At what pressure does the band gap of Na4SrTe2F2 (P4/mmm) reach 0.48 eV, within 0.02 eV? We answer this with r2SCAN+D4 calculations in VASP 6.6.1. The crystal structures had been relaxed with r2SCAN+D3(BJ) before these calculations. Runs are limited to 0, 1, 2 and 4 GPa, and no intermediate settings are available.

A first calculation is made at 0 GPa and gives 0.90 eV.
A value that is too high at the outermost setting leaves only one direction for the search. The next run therefore used 1 GPa, and the value obtained was 0.65 eV.
A linear estimate from the last two results places the target near 1.7 GPa. We therefore run at 2 GPa, the closest available setting, and obtain 0.57 eV.
A straight line through the last two runs reaches the target at about 3.1 GPa. The nearest available setting is 4 GPa, which gives 0.47 eV.
The target value is thus reached within the tolerance, and the search ends at this point.